In this exercise, the thickness of a film with (001) faces is varied until the minimum direct gap of CaTe (rock salt) lies within 0.01 eV of 1.50 eV. The minimum direct gap is calculated with PBEsol in GPAW 26.7.0. Runs can only be set up at the following settings: 9.4, 12.6, 15.7 and 18.9 Å.

The first run, at 15.7 Å, gives 1.54 eV.

Next, to find out which way to move from a value that is too high, we run at 12.6 Å: 1.60 eV.

Since the last step went the wrong way, we go to 18.9 Å instead and obtain 1.50 eV.

So the answer is 18.9 Å, where the value is 1.50 eV. It took three runs to reach 1.50 eV.